Task: find the biaxial strain in the (001) plane at which the volume per atom of NbW6 (C2/m) reaches 16.375 Å³ within 0.040 Å³, using PET-OMAD-S calculations in UPET 0.3.1. The search is restricted to the settings 0, +1, +2 and +3 %.

A first run at 0 % yields 15.934 Å³.

Value too low. Since stretching a crystal usually gives it more volume, next: +1 %, giving 16.106 Å³.

Drawing a straight line through the last two results gives roughly +2.6 %. The closest setting, +3 %, yields 16.486 Å³.

A straight line through the last two runs reaches the target near +2.4 %. The nearest available setting, +2 %, gives 16.291 Å³.

The target 16.375 Å³ lies between the results for +2 % and +3 %, but neither is within the tolerance. Closest is +2 %, with 16.291 Å³. A straight line between the two reaches the target at about +2.4 %.